The question for this part of the work was at what biaxial strain in the (001) plane the density of HfNb3O8 (Pmmm) comes to 6.528 g/cm³, within 0.010 g/cm³. We answered it with PBE calculations in SIESTA. The set of settings we were able to run comprises -0.8, 0, +0.8 and +1.6 % and nothing else.

The search opened with a run at 0 %, which gave 6.600 g/cm³. Since stretching a crystal usually lowers its density, and the value found so far was too high, the search shifted to +1.6 %, where the result was 6.444 g/cm³. Following a straight line through the previous two results, we expected to meet the target at about +0.74 %. The closest available setting, +0.8 %, gave 6.521 g/cm³. That is close enough to the target of 6.528 g/cm³, and no further runs were needed.